This section records a search for the strain along [111] under uniaxial stress that brings the density of WO3 (ReO3 type) to 6.820 g/cm³, with a tolerance of 0.004 g/cm³. All runs use PBE in Quantum ESPRESSO. Calculations are available only at the following settings: -2.4, -1.2, 0, +1.2 and +2.4 %.

The first setting tried is −1.2 %, and the value there is 6.852 g/cm³. It is known that stretching a crystal usually lowers its density. With the current value too high, the next run therefore uses 0 % and returns 6.830 g/cm³. The change was in the right direction but too small. Going on to +1.2 % gives 6.809 g/cm³. The search ends without a suitable setting. The target of 6.820 g/cm³ lies between the results for the adjacent settings 0 % and +1.2 %, yet both fall outside the tolerance. The closer of the two is 0 %, with 6.830 g/cm³. A straight line between them reaches the target at roughly +0.6 %.